This search looks for the strain along [0001] under uniaxial stress that gives Zr3TaAl2C2 (P3m1) a density of 6.645 g/cm³. The tolerance is 0.005 g/cm³. Each run uses PBE in VASP. The search is limited to -1.5, -0.75, 0, +0.75 and +1.5 %. Runs cannot be made at any other setting.

A first calculation at 0 % gives 6.671 g/cm³.
The value so far is too high. It is known that stretching a crystal usually lowers its density. The next setting is therefore +1.5 %. It gives 6.622 g/cm³.
The last two runs define a straight line. It meets the target near +0.80 %. The run is made at +0.75 %, the nearest setting, and gives 6.647 g/cm³.
That is close enough to 6.645 g/cm³. No further runs are needed.